Among 12 crystals that contain copper, I wanted to find one with a maximum zone-centre phonon frequency without LO shift of 243 cm⁻¹, allowing 20 cm⁻¹. Rather than calculating all of them, I computed the maximum zone-centre phonon frequency without LO shift with PET-OMat-S in UPET for one candidate after another. Earlier calculations provide the volume per atom of every candidate, and I collect them here.

```
candidate  structure  volume per atom (Å³)
Ni7CuC2       P4/mmm                 10.42
CuHg2Sn      Heusler                 22.38
AlCu3Ag          R3m                 13.81
Cu3Au3Sn2      P-6m2                 17.48
CdCuO2         P-4m2                 12.40
CuAu3Sn4        P2/m                 22.79
Ga6CuPt        P-6m2                 17.64
Al3CoCu         P3m1                 14.21
CrCuGe2O6         R3                 10.28
AlCu2Mo3      P4/mmm                 14.29
LaCoCuSi2      I-4m2                 16.64
CoCu            Cmme                 11.44
```

Earlier results for crystals that contain copper show that those with a larger volume per atom mostly have a lower maximum zone-centre phonon frequency without LO shift. I use this to guide the choice of the next candidate.

I began with AlCu2Mo3, for which the maximum zone-centre phonon frequency without LO shift comes out as 346 cm⁻¹. Too high. The next choice is therefore LaCoCuSi2, with a larger volume per atom of 16.64 Å³. Its result is 332 cm⁻¹. The result is above the target. Moving to a larger volume per atom, I took Ga6CuPt, at 17.64 Å³, which gives 179 cm⁻¹. From the last two results, a linear estimate gives a volume per atom of about 17.22 Å³ for the target. The candidate left with the closest volume per atom is Cu3Au3Sn2 (17.48 Å³), and it gives 186 cm⁻¹. In all, I made four runs in this search. On the evidence of those runs and of the rule by which candidates were chosen, the crystal I was seeking should have a volume per atom between 16.64 Å³ and 17.48 Å³, but no candidate left untried lies in that interval. The closest value among my results was 186 cm⁻¹, obtained for Cu3Au3Sn2.